Among 12 crystals of space group Fm-3m, we look for one whose effective hole mass comes to 1.532 mₑ, with a tolerance of 0.060 mₑ. We compute the effective hole mass candidate by candidate, using r2SCAN in GPAW. The following table shows the band gap of the candidates, which earlier calculations provide.

| candidate | band gap (eV) |
|---|---|
| Rb2YAgCl6 | 4.265 |
| ZnWPb2O6 | 3.004 |
| TiSnPb2O6 | 3.093 |
| NaTlCl3 | 1.064 |
| Rb2AgSbCl6 | 1.565 |
| ScTaPb2O6 | 3.038 |
| Rb2KInF6 | 6.242 |
| Li3Sb | 1.103 |
| SrCaSn2O6 | 2.528 |
| Li3Bi | 0.765 |
| Li2AgSbBr6 | 1.005 |
| Ag2PtCl6 | 1.648 |

Earlier results show a trend for crystals of space group Fm-3m. When their band gap is larger, their effective hole mass is mostly larger as well, so I let this guide the choice. Our first calculation treats Rb2AgSbCl6 and gives an effective hole mass of 0.385 mₑ. To raise the result, we look for a crystal with a larger band gap. Rb2YAgCl6, at 4.265 eV, gives 0.940 mₑ. Since the last value is too low, the next candidate is Rb2KInF6, with a larger band gap of 6.242 eV. We obtain 2.224 mₑ. The search toward the target of 1.532 mₑ ends without a match. Based on the results and the rule I follow, the band gap should lie between 4.265 eV and 6.242 eV, but none of the candidates I have not yet tried falls there. The closest value belongs to Rb2YAgCl6: 0.940 mₑ.